Which strain along [0001] under uniaxial stress brings the volume per atom of Na3LiS4 (P-6m2) to 20.36 Å³ within 0.02 Å³? PET-MAD-S 1.6 runs in UPET decide it. Settings other than -3, -2, -1 and 0 % cannot be run.

Run 1, at -2 %, gives 20.50 Å³.

The result so far is too high, and stretching a crystal usually gives it more volume. -3 % is therefore next and gives 20.36 Å³.

That meets the target of 20.36 Å³ within tolerance after two runs. Search complete.